Tuning the in-plane stress of Si3N4 (P6_3/m) by biaxial strain in the (10-10) plane

For Si3N4 (P6_3/m), the aim is an in-plane stress of 8.72 GPa within 0.90 GPa, reached by varying the biaxial strain in the (10-10) plane. The runs use PBE in VASP. Runs can be carried out at -2, -1, +1 and +2 %, and at no other setting.

The opening run is made at −1 % and gives −4.79 GPa. Physical reasoning fixes the next step. The present value is too low, and more stretching needs more tensile stress, so the search continues with +2 %, giving 8.83 GPa. With 8.83 GPa at +2 %, the target of 8.72 GPa is reached after two runs. Between the calculated points, the exact target of 8.72 GPa corresponds to roughly +1.98 %.